The task is to pick out, from 9 crystals of space group Pmmn that contain bromine, a crystal whose lattice parameter a is 3.387 Å within 0.020 Å. Each candidate is calculated in turn with rev-vdW-DF2, using VASP 6.6.1.

For every candidate the mean atomic mass is already available, as shown in the following table.

| candidate | mean atomic mass (u) |
|---|---|
| NiSBr | 56.9 |
| CrBrO | 49.3 |
| BiSBr | 107.0 |
| LuSBr | 95.6 |
| CoSBr | 57.0 |
| RhSBr | 71.6 |
| CrSBr | 54.7 |
| TiBrO | 47.9 |
| GaSBr | 60.6 |

The choice was guided by earlier results for crystals of space group Pmmn that contain bromine, where those with a higher mean atomic mass mostly had a larger lattice parameter a.

First came BiSBr. Its lattice parameter a came out at 4.135 Å.

That is too high, so the next candidate has a lower mean atomic mass: CrBrO, with 49.3 u. It gave 3.286 Å.

The linear estimate from the last two results is a mean atomic mass of about 56.2 u. The remaining candidate nearest to that is NiSBr, at 56.9 u, and it gave 3.368 Å.

Since that is close enough to 3.387 Å, this crystal is the one the search was meant to find, and the search ends after three runs.